At which biaxial strain in the (100) plane does La2FeCoSi2 (P-4m2) have a volume per atom of 19.432 Å³, within 0.020 Å³? We answer this question with PET-OMat-S calculations in UPET. Only the settings -1.5, -1, -0.5 and 0 % are open to us for calculations.

The search starts at 0 %, where the result is 19.878 Å³. The current value is too high, and stretching a crystal usually gives it more volume. The next setting is therefore -1 %. It returns 19.599 Å³. A linear estimate from the last two points puts the target at about -1.60 %. The closest setting available is -1.5 %, and it yields 19.445 Å³. This lies within the tolerance of the target, so the search ends after three runs.